Screening of crystals of space group I-43d for a target maximum zone-centre phonon frequency without LO shift

Calculations with MACE-MPA-0 in MACE were run one candidate at a time to find which of 8 crystals of space group I-43d gives a maximum zone-centre phonon frequency without LO shift of 794 cm⁻¹ within 30 cm⁻¹. For all candidates, the mean atomic mass was available beforehand, as listed below.

| candidate | mean atomic mass (u) |
|---|---|
| La3Pd3As4 | 103.6 |
| Sn3N4 | 58.9 |
| La3Au3As4 | 130.7 |
| Ba4Sb3 | 130.7 |
| Hf3N4 | 84.5 |
| Si3N4 | 20.0 |
| In4Si3O12 | 38.7 |
| Ge3N4 | 39.1 |

Earlier results for crystals of space group I-43d showed that those with a higher mean atomic mass mostly had a lower maximum zone-centre phonon frequency without LO shift. This trend was used to choose the next candidate.

Hf3N4 was calculated first. Its maximum zone-centre phonon frequency without LO shift came out at 643 cm⁻¹. To bring the value up, a lower mean atomic mass was needed. Sn3N4, at 58.9 u, was calculated and returned 655 cm⁻¹. The value was below the target. Ge3N4 followed, with a lower mean atomic mass of 39.1 u, and yielded 783 cm⁻¹. This crystal satisfied the criterion, and the search was closed.